We searched 14 crystals that contain nitrogen for a shortest interatomic distance of 2.19 Å within 0.02 Å, running PBEsol in the unnamed code on one candidate at a time. For guidance, the mean atomic mass was already available for every candidate, as listed.

```
candidate    structure  mean atomic mass (u)
LaWN3             R-3c                 72.95
LuN        zinc blende                 94.49
HfN          rock salt                 96.25
SrHfN2            R-3m                 73.53
Fe3PtN           Pm-3m                 75.32
Ta4N5             I4/m                 88.20
Ti4AlN3       P6_3/mmc                 32.56
Zn2SbN3         Cmc2_1                 49.09
AlN        zinc blende                 20.49
Co2N              Pnnm                 43.96
V2N              P-31m                 38.63
Ti2N          P4_2/mnm                 36.58
Si3N4            Fd-3m                 20.04
Li3N            P6/mmm                  8.71
```

Earlier results for crystals that contain nitrogen showed that those with a higher mean atomic mass mostly had a larger shortest interatomic distance, and this guided the choice.

The shortest interatomic distance of Ti4AlN3, the first candidate, was 2.05 Å. This was too low, so the next candidate had a higher mean atomic mass: Zn2SbN3, at 49.09 u. It gave 1.97 Å. For Zn2SbN3, the value went the wrong way, which showed that the mean atomic mass was not the only factor. We carried on. Since the result was too low, we chose LuN, with a higher mean atomic mass of 94.49 u. It gave 2.20 Å. This crystal was the one sought, which ended the search.